Among 13 lead-doped crystals I want to find one with a substitution energy of 1.47 eV, within 0.30 eV. The substitution energy is computed with MACE-MPA-0 in MACE 0.3.16 for one candidate after another.

Here is the change in volume per atom of each candidate, as found in earlier calculations.

| candidate | crystal structure | defect | change in volume (%) |
|---|---|---|---|
| Cu6As2P3Br3 | R3 | Pb-doped, cell of 28 atoms | 2.313 |
| AlGaO3 | R32 | Pb-doped, cell of 40 atoms | 4.418 |
| GaInP2 | R3m | Pb-doped, cell of 32 atoms | 1.006 |
| Ga4InCu3O8 | Pmm2 | Pb-doped, cell of 32 atoms | 5.453 |
| HfTi2CN2 | I4/mmm | Pb-doped, cell of 30 atoms | 4.024 |
| Al3In3AsP5 | P3m1 | Pb-doped, cell of 48 atoms | 0.473 |
| Ru7Mo | Cmm2 | Pb-doped, cell of 32 atoms | 1.018 |
| TiN | rock salt | Pb-doped, cell of 32 atoms | 4.439 |
| Sc6In2O | Fm-3m | Pb-doped, cell of 36 atoms | 0.314 |
| Au4SnBi | R3 | Pb-doped, cell of 24 atoms | −0.096 |
| Rh2Bi | antifluorite | Pb-doped, cell of 24 atoms | 0.059 |
| ZrHfTi2N4 | P2/m | Pb-doped, cell of 32 atoms | 2.705 |
| Zn2AlCuSe4 | I-42m | Pb-doped, cell of 32 atoms | 3.799 |

Earlier results for lead-doped crystals show that those with a larger change in volume per atom mostly have a higher substitution energy. I use this to guide my choice.

1. The first candidate is Pb-doped TiN. It gives 8.33 eV.
2. That is too high, so I turn to a crystal with a smaller change in volume per atom: Pb-doped Sc6In2O, at 0.314 %. It gives 0.20 eV.
3. A linear estimate from the last two runs gives a change in volume per atom of about 0.958 %. The closest candidate still available is Pb-doped GaInP2, at 1.006 %, and it comes out at 1.36 eV.

The result for Pb-doped GaInP2 is 1.36 eV, which meets the target of 1.47 eV after three runs.